# Isotropic strain and the pressure of Ti3Al (P6_3/mmc)

Target: a pressure of 2.3 GPa within 0.2 GPa for Ti3Al (P6_3/mmc). Variable: isotropic strain. Calculations: PBEsol, the unnamed code. Runs can be made only at -0.77, -0.6, +0.62 and +5.76 %.

Starting at +0.62 %: -2.2 GPa. The value so far is too low. Since compressing the lattice raises the pressure, the next setting is -0.6 %, on the side this indicates. It gives 2.3 GPa. The target is 2.3 GPa, and this result is within the tolerance. Total: two runs.